Among 11 crystals that contain scandium, one with a band gap of 1.04 eV within 0.10 eV is sought. PBEsol calculations in SIESTA treat one candidate at a time.

The table lists the formation energy of every candidate, taken from earlier calculations.

```
candidate   structure  formation energy (eV/atom)
ScAlO3           R-3c                       -3.46
KSc3VP4         P-43m                       -0.72
Y2Sc3InN6        P3m1                       -1.83
LuScTa2Se8         Cm                       -0.92
YScInN3          P3m1                       -1.47
YScAl2O6        I-42m                       -3.38
LuScAl4O8        C2/m                       -2.92
LaScAl2O6       I-42m                       -3.38
ScTaPb2O6        Amm2                       -2.52
YSc2In3N6        P3m1                       -1.11
ScBiO3            R32                       -2.49
```

Earlier results for crystals that contain scandium show that those with a higher formation energy mostly have a smaller band gap. This trend guides the choice of candidates, and it applies only to crystals that contain scandium.

The first candidate is KSc3VP4, with a band gap of 0.00 eV.

Below target, so a lower formation energy is needed. YScInN3, at -1.47 eV/atom, gives 1.08 eV.

This matches the target of 1.04 eV within the tolerance, so the crystal is the one looked for.